## Screening of crystals that contain silicon for a given band gap

Among 12 crystals that contain silicon, we seek one with a band gap of 2.9 eV within 0.2 eV. The calculations use HSE06 as implemented in VASP, one candidate at a time. The mean atomic mass is already known for every candidate, as listed below.

```
candidate     structure  mean atomic mass (u)
MnSi          CsCl type                  41.5
MgSiAs2           I-42d                  50.6
Si3Sn3N8             C2                  39.5
Si2SnO6            C222                  30.1
SiO2               C2/m                  20.0
Be2SiSnSbAs3         P1                  63.9
SnSiO4           P6_3mc                  35.1
SiSn               Pmma                  73.4
ZnSiN2             R-3m                  30.4
SiGe              P-3m1                  50.4
TiPtSi             Pnma                  90.3
Si3CN4               Pm                  19.0
```

Among crystals that contain silicon, those with a higher mean atomic mass mostly have a smaller band gap, according to earlier results. The search uses this trend.

We compute Be2SiSnSbAs3 first and obtain 0.9 eV.

The result undershoots. A lower mean atomic mass should help, so we take SiGe (50.4 u). It returns 1.1 eV.

The result is too low. We therefore pick a crystal with a lower mean atomic mass: SnSiO4, at 35.1 u. It gives 5.0 eV.

A straight line through the last two results puts the target at a mean atomic mass of about 43.3 u. Among the remaining candidates, MnSi comes nearest, at 41.5 u. It gives 0.0 eV.

The last two results define a straight line. It meets the target at a mean atomic mass of roughly 37.8 u. We take Si3Sn3N8 (39.5 u), the nearest candidate left, and obtain 2.8 eV.

The search is complete after five runs, as this crystal meets the target within the tolerance.